Calculations with HSE06@PBE in GPAW were performed for one candidate at a time, to identify which of 11 crystals that contain silver has a band gap of 3.1 eV within 0.1 eV. All crystal structures were relaxed beforehand with rev-vdW-DF2.

For all candidates, the mean atomic mass is already known and is given in the following table.

```
candidate         mean atomic mass (u)
AgBiSCl2 (Cmcm)                   84.0
AgPO3 (R3m)                       37.4
LiAgReI6 (R3)                    118.0
AgBiTeCl2 (Cmcm)                 103.1
AgBiSeCl2 (Cmcm)                  93.3
Ag2PbPI (P3m1)                   116.2
AgBiCl2O (Cmcm)                   80.7
Ag2TeO3 (Pma2)                    65.2
AgCl (Cmcm)                       71.7
AgBiS2 (P3m1)                     95.2
InAgBrCl (Amm2)                   84.5
```

Earlier results for crystals that contain silver show that those with a higher mean atomic mass mostly have a smaller band gap. This trend guided the choice of candidates.

The search starts with AgBiS2, which gives 2.2 eV. To raise the result, a candidate with a lower mean atomic mass was selected: Ag2TeO3, with 65.2 u. It gives 2.4 eV. This is below the target, so a crystal with a lower mean atomic mass was chosen next: AgPO3, whose mean atomic mass is 37.4 u. It gives 3.1 eV. With this result within the tolerance, the search is complete. It required three runs.